# Maximum lasting d-shell moment across crystals of three elements: locating a target value

The question is which of 13 crystals of three elements has a maximum lasting d-shell moment of 2.91 μB, within 0.10 μB. The maximum lasting d-shell moment is calculated with PBEsol+DMFT in w2dynamics, one candidate at a time. All structures were first relaxed with PBEsol and then used for these calculations. The calculations assume a paramagnet at 600 K. For each candidate, the maximum instantaneous d-shell moment is known from earlier calculations and appears in the following table.

| candidate | structure | max. instantaneous moment of a d shell (μB) |
|---|---|---|
| Mn2CdCo | F-43m | 3.6 |
| MnRh2Si | I4/mmm | 3.9 |
| MgVO2 | C2/m | 2.9 |
| MgVS2 | C2/m | 3.0 |
| CaMn2P2 | P-3m1 | 2.5 |
| TiVO4 | Pmn2_1 | 1.6 |
| Mn2FeNi | P2/m | 2.5 |
| TaNbCo4 | F-43m | 1.7 |
| CoIr2Ru | Cm | 1.6 |
| Co2NiPt | P4/mmm | 1.7 |
| Sc2CoSn | P4/mmm | 1.5 |
| MnCo2Sn | Heusler | 3.7 |
| MnCo5Pt2 | I4/mmm | 3.5 |

Earlier results for crystals of three elements show that those with a larger maximum instantaneous d-shell moment mostly have a larger maximum lasting d-shell moment, and this guides the choice of candidates.

Calculation starts with TiVO4, whose maximum lasting d-shell moment comes out at 0.77 μB. Since the result falls short of the target, the next choice is MgVS2, whose maximum instantaneous d-shell moment of 3.0 μB is larger. It yields 2.92 μB. This is the crystal sought, and the search ends.